Among 13 sheets that contain sulfur, one with a minimum direct gap within 0.04 eV of 1.01 eV is sought. Calculations with PBE+D3(BJ) in VASP 6.6.1 are run for one candidate at a time.

Listed below is the mean nearest-neighbour distance of the candidates, as found in earlier calculations.

| candidate | form | mean nearest-neighbour distance (Å) |
|---|---|---|
| Bi2Se2S | 2 layers | 2.8763 |
| Sb6Te8S | 2 layers | 2.9814 |
| Bi2SeS2 | 2 layers | 2.7945 |
| SiSnCS | single layer | 2.0105 |
| ZnGa2S4 | single layer | 2.2830 |
| Sb4Se5S | 2 layers | 2.6410 |
| InSbTe2S | 2 layers | 2.8495 |
| Hf3SeS5 | 3 layers | 2.5500 |
| WSeS | turned 180°, S over Se | 2.4544 |
| In2S3 | parallel, S over a deeper S | 2.5831 |
| As2S3 | single layer | 2.2841 |
| ZrSn3S8 | single layer | 2.5719 |
| PtS2 | turned 180°, S over a deeper S | 2.3882 |

Earlier results for sheets that contain sulfur show that those with a larger mean nearest-neighbour distance mostly have a smaller minimum direct gap. This guides the choice of candidates. For As2S3, the first candidate, the result is 2.20 eV. With the result too high, Sb6Te8S follows, having a larger mean nearest-neighbour distance of 2.9814 Å. It gives 0.48 eV. Following a straight line through the previous two results, a mean nearest-neighbour distance of about 2.7665 Å should hit the target. The candidate nearest to that is Bi2SeS2 (2.7945 Å), giving 0.63 eV. Too low. The search turns to Hf3SeS5, whose mean nearest-neighbour distance of 2.5500 Å is smaller, and finds 1.49 eV. A linear estimate from the last two results gives a mean nearest-neighbour distance of about 2.6865 Å. With 2.6410 Å, Sb4Se5S is the closest of the remaining crystals, and it yields 0.94 eV. The last two results, joined by a straight line, point to a mean nearest-neighbour distance near 2.6294 Å. Next is In2S3, whose mean nearest-neighbour distance of 2.5831 Å is the closest remaining. The result is 1.14 eV. After six runs, the search ends without a match. Judging from the computed results and the search rule, the mean nearest-neighbour distance of the wanted crystal is expected to lie between 2.5831 Å and 2.6410 Å. No remaining candidate has a mean nearest-neighbour distance in that interval. The closest result was that of Sb4Se5S, with 0.94 eV.